### Choice of pressure for a target lattice parameter a of Mg3CO (Cmme)

The aim is to find the pressure at which the lattice parameter a of Mg3CO (Cmme) reaches 7.15 Å, within 0.02 Å. Calculations with MACE-MPA-0 in MACE are used. Results can be obtained for 0, 4, 8 and 16 GPa, but not for intermediate or other settings.

Starting at 0 GPa, the result is 7.44 Å. As the value is too high and pressure usually shortens the lattice parameters, the next run uses 4 GPa. The result is 7.34 Å.

By linear estimate from the last two runs, the target lies at about 11.6 GPa. The run at 8 GPa, the nearest setting available, gives 7.27 Å. A linear estimate from the last two runs gives about 14.9 GPa. The closest setting available is 16 GPa, which yields 7.14 Å. At 16 GPa, with 7.14 Å, the target is met. In total, four runs were needed.